# Identification of a crystal with a specified minimum direct gap among crystals that contain silicon

The objective was a minimum direct gap of 2.0 eV, within 0.2 eV, from one of 15 crystals that contain silicon. Candidates were calculated one after another in GPAW with local orbitals with PBE. All calculations used structures previously relaxed at the PBEsol level.

The mean atomic mass of each candidate was already known and is listed below.

```
candidate,structure,mean atomic mass (u)
RuSi,P2_13,64.6
HfSi2SnO8,I-4m2,40.1
Si11Sn,Cm,35.6
HfSiC2,P6_3mc,57.6
Si2SnO6,C222,30.1
Si9Sn,Imm2,37.1
Si6GeSn,Pm,45.0
SiO2,fluorite,20.0
TiSi3O8,C2,21.7
ZrSiO4,P2,30.6
ZrSi3O8,C2,25.3
Si3SnO8,C2,27.6
TiSi3O8,Cmmm,21.7
SiO2,P6_222,20.0
SnSiO4,Cmmm,35.1
```

For crystals that contain silicon, earlier results indicated that the minimum direct gap was mostly smaller where the mean atomic mass was higher. The search made use of this.

1. The search started with Si11Sn, which gave 0.4 eV.
2. To bring the value up, a lower mean atomic mass was needed. ZrSi3O8, at 25.3 u, was calculated and returned 5.2 eV.
3. A straight-line estimate through the two latest results pointed to a mean atomic mass near 32.2 u. Among the candidates left, ZrSiO4 (30.6 u) was closest. Its result was 4.5 eV.
4. The value was above the target. SnSiO4 followed, with a higher mean atomic mass of 35.1 u, and yielded 1.9 eV.

This crystal fulfilled the target, 2.0 eV, and the search ended after four runs.